**Candidates from crystals of space group C2 with a target band gap**

Among 10 crystals of space group C2, a band gap of 3.14 eV (tolerance 0.10 eV) is sought. Each candidate is calculated in turn with PBEsol using GPAW. Before these calculations, all structures were relaxed with PBE.

The table below lists the mean atomic mass already known for each candidate.

| candidate | mean atomic mass (u) |
|---|---|
| KNaGeAs2 | 56.91 |
| Si2SnO6 | 30.10 |
| Al3BiAs2O12 | 35.10 |
| ZrHfSi2Ge2 | 78.52 |
| GaIn10Ge | 107.55 |
| Li2HfWO6 | 47.22 |
| GaIn10Pb | 118.76 |
| NaGaP2S7 | 34.46 |
| TaNbP2 | 83.95 |
| GaIn10Sn | 111.39 |

The choice follows a trend seen in earlier results for crystals of space group C2: where the mean atomic mass is higher, the band gap is mostly smaller.

Run 1 is ZrHfSi2Ge2. Its band gap is 0.00 eV. Since the value is below the target, a candidate with a lower mean atomic mass follows: Si2SnO6, at 30.10 u. Result: 3.18 eV. This is the crystal that was looked for, after two runs.